### Matching a wanted energy above the bulk within sheets that contain antimony

The question is which of 10 sheets that contain antimony has an energy above the bulk of 0.38 J/m², within 0.01 J/m². I calculated the energy above the bulk one candidate at a time with r2SCAN+D3(BJ) in the unnamed plane-wave code. Here is the layer spacing for each candidate, taken from earlier calculations:

<table>
<tr><th>candidate</th><th>form</th><th>layer spacing (Å)</th></tr>
<tr><td>Sb6Te4Se4S</td><td>2 layers</td><td>9.98</td></tr>
<tr><td>In2Bi2Sb2Te9</td><td>2 layers</td><td>10.33</td></tr>
<tr><td>Sb2Te3</td><td>2 layers</td><td>10.36</td></tr>
<tr><td>Bi3SbTe3Se3</td><td>2 layers</td><td>10.13</td></tr>
<tr><td>Bi5SbTe9</td><td>2 layers</td><td>10.49</td></tr>
<tr><td>SbS2</td><td>2 layers</td><td>5.20</td></tr>
<tr><td>BiSbS2I2</td><td>2 layers</td><td>8.61</td></tr>
<tr><td>Bi2Sb2Te5Se</td><td>3 layers</td><td>10.37</td></tr>
<tr><td>Bi3SbTe6</td><td>2 layers</td><td>10.51</td></tr>
<tr><td>Bi2Sb4Te9</td><td>2 layers</td><td>10.44</td></tr>
</table>

Earlier results for sheets that contain antimony suggest that the energy above the bulk is mostly lower when the layer spacing is larger. That guided my choice. The first candidate is Sb6Te4Se4S, and its energy above the bulk comes out as 0.33 J/m². To bring the value up, BiSbS2I2 is chosen for its smaller layer spacing (8.61 Å). Result: 0.39 J/m². That matches 0.38 J/m², so this is the crystal I was after, found in two runs.